### Adjusting the biaxial strain in the (100) plane until ZrHfTiSiO8 (P2) has the required strain normal to the plane

I looked for the biaxial strain in the (100) plane at which the strain normal to the plane of ZrHfTiSiO8 (P2) hits -2.3 % (tolerance 0.2 %), using MACE-MPA-0+D3(BJ) in MACE 0.3.16. Runs are only available at -2, -1, +1 and +2 %.

First run at -2 %, result 2.3 %.

So far the result is too high. Because a crystal that is stretched in a plane usually gets thinner across it, the setting moves to +1 %, which gives -1.2 %.

The last two runs, joined by a straight line, put the target near +1.9 %. The closest available, +2 %, gives -2.3 %.

That meets the target of -2.3 % within the tolerance, so no further runs are needed.

The table lists every run from above in the order it was made.

\begin{tabular}{lr}
\hline
strain (\%) & normal strain (\%) \\
\hline
-2 & 2.3 \\
1 & -1.2 \\
2 & -2.3 \\
\hline
\end{tabular}